### Searching films that contain titanium for a wanted minimum direct gap

Using LDA in CP2K, the minimum direct gap was calculated for one candidate at a time, to find which of 11 films that contain titanium reaches 2.4 eV, within 0.1 eV.

Previous calculations already provide the mean nearest-neighbour distance for all candidates. They are collected in the table.

| candidate | crystal structure | film | mean nearest-neighbour distance (Å) |
|---|---|---|---|
| TiSnO4(010) | Cmmm | 10.0 Å | 1.943 |
| Ti3Sn3Se2S10(110) | – | 8 Å, Se at the surface | 2.383 |
| Ti2SeO3(001) | – | 9 Å, Se at the surface | 1.905 |
| TiSiO4(100) | Cmmm | 6.3 Å | 1.740 |
| Ti3SO5(001) | – | 14 Å, S at the surface | 1.863 |
| Ti2SO3(101) | – | 10 Å, S at the surface | 1.887 |
| TiSnS4(110) | – | 8 Å, S at the surface | 2.364 |
| ZrTiO4(001) | P2/c | 5.2 Å | 1.895 |
| Ti3SeO5(001) | – | 14 Å, Se at the surface | 1.876 |
| KLaTi2O6(100) | I-42m | 8.2 Å | 1.980 |
| TiO2(100) | Pbcn | 9.1 Å | 1.829 |

For films that contain titanium, previous calculations suggest a simple rule: where the mean nearest-neighbour distance is larger, the minimum direct gap is mostly smaller. The next candidate is picked accordingly.

A first calculation for Ti3Sn3Se2S10(110) yields a minimum direct gap of 0.5 eV. Below the target, so the search turns to a smaller mean nearest-neighbour distance. For TiSnO4(010), with a mean nearest-neighbour distance of 1.943 Å, the result is 1.6 eV. Too low, so we looked for a smaller mean nearest-neighbour distance. The choice is TiSiO4(100), whose mean nearest-neighbour distance is 1.740 Å, and the result is 3.5 eV. The last two results, joined by a straight line, suggest a mean nearest-neighbour distance of about 1.858 Å. The nearest candidate still available is Ti3SO5(001) at 1.863 Å. It gives 2.1 eV. Drawing a straight line through the two most recent results gives a mean nearest-neighbour distance of roughly 1.837 Å. Among those left, TiO2(100) (1.829 Å) is nearest, and its result is 2.4 eV. This crystal is the one we were looking for, so the search stops here.